Target lattice parameter c of ZnBeS2 (P-4m2): scan over pressure

The aim was to find the pressure at which the lattice parameter c of ZnBeS2 (P-4m2) reached 5.0717 Å, within 0.0050 Å. This was answered with SCAN calculations in VASP 6.6.1. No runs were possible between or beyond the listed settings, which were 0, 1.5, 3 and 6 GPa.

The first run, at 0 GPa, gave 5.1701 Å. The result up to this point was too high, and pressure usually shortens the lattice parameters. The search therefore went on with 1.5 GPa, which gave 5.1517 Å.

This moved toward the target without reaching it, so the search went further, to 3 GPa, which gave 5.1288 Å. A linear estimate from the last two runs put the target at about 6.7 GPa. The run was made at 6 GPa, the nearest available, and gave 5.0740 Å. With this the target was reached within the tolerance. The search took four runs in total.